### Search for the strain along [100] under uniaxial stress at which BaTiO3 (Amm2) reaches a target maximum zone-centre phonon frequency without LO shift

Which strain along [100] under uniaxial stress gives BaTiO3 (Amm2) a maximum zone-centre phonon frequency without LO shift of 531.9 cm⁻¹, within 1.0 cm⁻¹? This is determined with PBE in VASP 6.6.1. Runs are possible only at the following settings: 0, +1.5, +3 and +4.5 %.

The search starts at +4.5 %, with a result of 517.5 cm⁻¹. Because the first run, at the end of the range, already came out too low, the search moves to the remaining side and continues with +1.5 %: 531.5 cm⁻¹. This is within the tolerance. The search is complete after two runs.